Selecting from films that contain gallium by band gap

Calculations with LDA in GPAW 26.7.0 are run on 11 films that contain gallium in turn. The aim is a band gap of 5.0 eV. The tolerance is 0.1 eV. The following table lists the mean nearest-neighbour distance of each candidate. These values come from earlier calculations.

| candidate | crystal structure | film | mean nearest-neighbour distance (Å) |
|---|---|---|---|
| MnCrGa2(110) | Heusler | 6.2 Å | 2.504 |
| Ga2Cu(001) | P4/mmm | 11.5 Å | 2.560 |
| RbGaF4(100) | I-4m2 | 7.4 Å | 1.992 |
| GaAlP2(100) | Pmn2_1 | 7.7 Å | 2.315 |
| NaZn2Ga2(100) | I4/mmm | 4.0 Å | 2.558 |
| GaAs(110) | Pa-3 | 12.2 Å | 2.417 |
| GaInSb2(11-20) | P3m1 | 6.6 Å | 2.653 |
| Al2GaP3(010) | Imm2 | 17.5 Å | 2.340 |
| AlGaSbAs(11-20) | P3m1 | 4.1 Å | 2.433 |
| GaTlSe2(100) | I4/mcm | 7.8 Å | 2.602 |
| GaBSbAs(11-20) | R3m | 3.8 Å | 2.136 |

The choice of candidates is guided by earlier results for films that contain gallium. In these, the band gap is mostly smaller when the mean nearest-neighbour distance is larger. The search starts with GaAlP2(100). The result is 1.8 eV. Since the value is too low, the next crystal needs a smaller mean nearest-neighbour distance. RbGaF4(100) has a mean nearest-neighbour distance of 1.992 Å. Its calculated value is 5.0 eV. This crystal is the one that was looked for. The search ends here.